Here is a search problem. Which of these 13 crystals of three elements has a refractive index of 2.869 to within 0.050? We answer it with VASP at the PBEsol level, one candidate after another.

Here is the band gap of each candidate, taken from earlier calculations.

| candidate | structure | band gap (eV) |
|---|---|---|
| LaOF | half-Heusler | 4.945 |
| Al8As7P | Pmm2 | 1.266 |
| Sc2ZnO4 | spinel | 2.959 |
| Na2GeO3 | Cmc2_1 | 3.039 |
| SrCa3O4 | Pm-3m | 3.227 |
| InAsO3 | R3m | 2.578 |
| CuPN2 | I-42d | 1.772 |
| In2TeS4 | I4/m | 1.414 |
| Mg3CdF8 | Cmmm | 4.818 |
| ScInO3 | R3m | 2.223 |
| TiSnO4 | I4_1md | 1.661 |
| LiPO3 | R-3c | 3.669 |
| HfSn3O8 | P-42m | 1.729 |

To choose the next candidate, we use a trend from earlier results for crystals of three elements: where the band gap is larger, the refractive index is mostly lower.

We start with Al8As7P, which gives 3.071.

Too high a result points to a larger band gap, and CuPN2, at 1.772 eV, is calculated next, yielding 2.609.

The last two results define a straight line that meets the target at a band gap of around 1.487 eV. The nearest remaining crystal is In2TeS4 (1.414 eV), which gives 2.878.

That matches the target of 2.869, so the search ends with this crystal.